## Among crystals of space group Cm, a crystal with the wanted formation energy

The formation energy of 9 crystals of space group Cm is calculated one by one with r2SCAN in VASP until one comes within 0.04 eV/atom of -0.33 eV/atom. The table below collects the volume per atom of the candidates, as found in earlier calculations.

```
candidate	volume per atom (Å³)
AlGa3Sb3As	27.417
Si5GeSnC3	14.876
Y3Sc2In3N8	13.131
Cd3HgSe2S2	27.328
TaW3Si7Ge	13.885
AlCdAgTe3	32.225
Ta5VN3	12.893
Ga3SbAs2	24.766
Zr7HfC5N3	12.627
```

The search is guided by earlier results for crystals of space group Cm, in which those with a larger volume per atom mostly also have a higher formation energy.

1. The first result is that of Ta5VN3: -1.02 eV/atom.
2. The result is too low. Turning to a larger volume per atom, the next candidate is Ga3SbAs2 (24.766 Å³), which gives -0.35 eV/atom.

The search ends here, as this crystal is the one that was looked for.